## Determination of the biaxial strain in the (100) plane yielding a specified volume per atom for Y4ZrHfO10 (Amm2)

For Y4ZrHfO10 (Amm2), the biaxial strain in the (100) plane that brings the volume per atom to 16.260 Å³ within 0.020 Å³ was sought through calculations with SevenNet-0 in SevenNet. The settings available for the runs are limited to 0, +0.75, +1.5 and +2.25 %.

The first run, at 0 %, gave 15.962 Å³. The result up to this point was too low. This, together with the fact that stretching a crystal usually gives it more volume, led to +1.5 % being calculated next, and 16.264 Å³ was obtained. As this falls within the tolerance, no further settings were examined.